Using LDA in CP2K 2026.2, we searched among 15 crystals of space group P-43m for one whose maximum zone-centre phonon frequency without LO shift is 409 cm⁻¹, allowing a deviation of 20 cm⁻¹, and calculated the candidates one by one.

Previous calculations provide the volume per atom for all candidates, which are summarised in the table that follows.

```json
[
  {"candidate": "B4P3N", "volume per atom (Å³)": 9.826},
  {"candidate": "InB3P4", "volume per atom (Å³)": 14.357},
  {"candidate": "Al4P3N", "volume per atom (Å³)": 16.967},
  {"candidate": "Si5Ge3", "volume per atom (Å³)": 20.327},
  {"candidate": "Al4AsN3", "volume per atom (Å³)": 12.666},
  {"candidate": "Ge5C3", "volume per atom (Å³)": 13.711},
  {"candidate": "B4AsN3", "volume per atom (Å³)": 7.475},
  {"candidate": "ScIn3N4", "volume per atom (Å³)": 14.898},
  {"candidate": "Si3Ge5", "volume per atom (Å³)": 20.882},
  {"candidate": "Rb4TiSe4", "volume per atom (Å³)": 33.399},
  {"candidate": "Ge5Sn3", "volume per atom (Å³)": 25.859},
  {"candidate": "Si3SnC4", "volume per atom (Å³)": 11.220},
  {"candidate": "Ge7C", "volume per atom (Å³)": 18.855},
  {"candidate": "Al4PN3", "volume per atom (Å³)": 12.280},
  {"candidate": "SiGe7", "volume per atom (Å³)": 21.514}
]
```

For crystals of space group P-43m, previous results indicate that the maximum zone-centre phonon frequency without LO shift tends to be lower where the volume per atom is larger, and the choice of the next candidate followed this trend.

The search opened with SiGe7, which gave 388 cm⁻¹. Since the value lay below the target, the next candidate was Si3Ge5, which has a smaller volume per atom of 20.882 Å³, and its calculation returned 409 cm⁻¹. That matches the target of 409 cm⁻¹, and the search was complete.